Finding the biaxial strain in the (0001) plane that gives Sc2GaN3 (P-3m1) the wanted density

Goal: the biaxial strain in the (0001) plane that brings the density of Sc2GaN3 (P-3m1) to 5.033 g/cm³, within 0.010 g/cm³. Each run is a calculation with r2SCAN in the unnamed code. For reference, the settings that can be run are -1.2, 0, +1.2 and +2.4 %. Values in between cannot be computed directly.

The run at 0 % comes out at 5.216 g/cm³.

So far the result is too high. It is known that stretching a crystal usually lowers its density. That points to +1.2 % as the next setting, and it gives 5.119 g/cm³.

The straight line through the two latest points crosses the target at roughly +2.3 %. At +2.4 %, the nearest setting, the value is 5.026 g/cm³.

The target of 5.033 g/cm³ is now met within the tolerance, so the search ends after three runs.